The question here is which of 16 scandium-doped crystals that contain oxygen has a change in volume per atom of 2.2 %, to within 0.2 %. We calculate the change in volume per atom for one candidate at a time with PBEsol in VASP.

From previous calculations, the distance to the site's neighbours of each candidate is as follows.

```json
[
  {"candidate": "LuYO3", "crystal structure": "P3m1", "defect": "Sc-doped, cell of 30 atoms", "mean distance to neighbours (Å)": 2.0465},
  {"candidate": "BaSrTi2O6", "crystal structure": "Cm", "defect": "Sc-doped, cell of 30 atoms", "mean distance to neighbours (Å)": 2.0701},
  {"candidate": "YNbO4", "crystal structure": "P2/c", "defect": "Sc-doped, cell of 24 atoms", "mean distance to neighbours (Å)": 2.2682},
  {"candidate": "HfTiO4", "crystal structure": "Pmc2_1", "defect": "Sc-doped, cell of 24 atoms", "mean distance to neighbours (Å)": 2.0365},
  {"candidate": "TiSnPb2O6", "crystal structure": "P4mm", "defect": "Sc-doped, cell of 40 atoms", "mean distance to neighbours (Å)": 2.1057},
  {"candidate": "SrTiO3", "crystal structure": "cubic perovskite", "defect": "Sc-doped, cell of 40 atoms", "mean distance to neighbours (Å)": 2.0338},
  {"candidate": "Ti3VO8", "crystal structure": "Cmmm", "defect": "Sc-doped, cell of 24 atoms", "mean distance to neighbours (Å)": 2.0675},
  {"candidate": "AlGa3O6", "crystal structure": "Cm", "defect": "Sc-doped, cell of 30 atoms", "mean distance to neighbours (Å)": 1.9629},
  {"candidate": "HfSiO4", "crystal structure": "I4_1/amd", "defect": "Sc-doped, cell of 36 atoms", "mean distance to neighbours (Å)": 2.2135},
  {"candidate": "SnSO", "crystal structure": "P2_13", "defect": "Sc-doped, cell of 24 atoms", "mean distance to neighbours (Å)": 2.0867},
  {"candidate": "La2O3", "crystal structure": "P-3m1", "defect": "Sc-doped, cell of 45 atoms", "mean distance to neighbours (Å)": 2.5174},
  {"candidate": "TaNb3Al4O16", "crystal structure": "Immm", "defect": "Sc-doped, cell of 24 atoms", "mean distance to neighbours (Å)": 2.0877},
  {"candidate": "CaMoO4", "crystal structure": "I4_1/a", "defect": "Sc-doped, cell of 48 atoms", "mean distance to neighbours (Å)": 2.2576},
  {"candidate": "ZnO", "crystal structure": "wurtzite", "defect": "Sc-doped, cell of 36 atoms", "mean distance to neighbours (Å)": 1.9922},
  {"candidate": "La2Pt2O7", "crystal structure": "Fd-3m", "defect": "Sc-doped, cell of 44 atoms", "mean distance to neighbours (Å)": 2.3218},
  {"candidate": "Sr2TiO4", "crystal structure": "I4/mmm", "defect": "Sc-doped, cell of 35 atoms", "mean distance to neighbours (Å)": 2.0535}
]
```

Among scandium-doped crystals that contain oxygen, a larger distance to the site's neighbours has mostly gone with a smaller change in volume per atom in earlier results. We use this to choose the next candidate.

1. For Sc-doped HfTiO4, the first candidate, the calculated change in volume per atom is 3.7 %.
2. The result is too high. Choosing a larger distance to the site's neighbours, we take Sc-doped TiSnPb2O6, whose distance to the site's neighbours is 2.1057 Å, and get 0.4 %.
3. From a straight line through the last two results, the distance to the site's neighbours we want is about 2.0680 Å. The nearest remaining candidate is Sc-doped Ti3VO8 (2.0675 Å), giving 2.0 %.

The target is reached with Sc-doped Ti3VO8, at 2.0 %. The search took three runs.